The lattice parameter a of YCu (CsCl type) as a function of share of Y replaced by Sc

Using PET-OMAD-S in UPET, we look for the share of Y replaced by Sc at which YCu (CsCl type) reaches a lattice parameter a of 3.2656 Å, allowing a deviation of 0.0100 Å. Runs exist for 0, 25, 50, 75 and 100 % and for no other settings, so the question has to be answered on this grid.

A first calculation at 100 % yields 3.2094 Å. Since the first run, made at the end of the range, gave a value that was too low, every setting that could raise it lies on the same side. We take 75 % next and find 3.2665 Å. This is within the tolerance of the target, so the search ends here. Interpolating between the calculated points gives about 75.4 % as the setting for exactly 3.2656 Å.